# Pressure required for a given lattice parameter a of TaBe2 (cubic Laves)

The task is to determine the pressure at which the lattice parameter a of TaBe2 (cubic Laves) reaches 6.4247 Å, within 0.0060 Å. This is addressed by calculations with r2SCAN in the unnamed plane-wave code. Only the following settings can be evaluated: 0, 3, 6, 9 and 12 GPa.

The search begins at 0 GPa, which gives 6.5080 Å. At this stage the result is too high. It is known that pressure usually shortens the lattice parameters. The search therefore moves to 6 GPa, where the value is 6.4375 Å. The last step went in the right direction but not far enough. The next run, at 12 GPa, gives 6.3747 Å. As the runs at 6 GPa and 12 GPa bracket the target, 9 GPa is tried next. It gives 6.4051 Å. The search ends without a setting that satisfies the tolerance. Between the adjacent settings 6 GPa and 9 GPa the result crosses 6.4247 Å, but neither value is close enough. Of the two, 6 GPa comes closest with 6.4375 Å. Interpolating linearly, the target would be reached at about 7.2 GPa.